For 9 crystals of space group Cm, the question is which one reaches a minimum direct gap of 1.409 eV within 0.100 eV. One candidate after another is calculated with r2SCAN, using VASP 6.6.1. Earlier calculations give the mean nearest-neighbour distance of each candidate, as listed below.

\begin{tabular}{lr}
\hline
candidate & mean nearest-neighbour distance (Å) \\
\hline
ScAlO3 & 1.8870 \\
Zn2Al3GaO8 & 1.8974 \\
Sc2AlGaSe6 & 2.5191 \\
Al5As4P & 2.4237 \\
AlBN2 & 1.5843 \\
Al2GaIn5N8 & 1.9999 \\
AlGaIn2S5O & 2.2718 \\
ZrSnPb2S6 & 2.4802 \\
AlGa3SbAs3 & 2.4748 \\
\hline
\end{tabular}

Among crystals of space group Cm, a larger mean nearest-neighbour distance has mostly gone with a smaller minimum direct gap in earlier results. The choice of candidate follows this.

Calculation begins with Al2GaIn5N8, which gives 0.921 eV.

Too low a result leads to ScAlO3, a candidate with a smaller mean nearest-neighbour distance (1.8870 Å). The calculation gives 3.523 eV.

From a straight line through the two latest points, a mean nearest-neighbour distance of about 1.9787 Å is expected to meet the target. Next comes Zn2Al3GaO8, whose mean nearest-neighbour distance of 1.8974 Å is the closest available, with a result of 2.934 eV.

The search ended without a match. Based on the results gathered and the rule that guided the search, the wanted crystal was expected to have a mean nearest-neighbour distance between 1.8974 Å and 1.9999 Å, yet none of the untried candidates fell within that range. The closest result was that of Al2GaIn5N8, at 0.921 eV.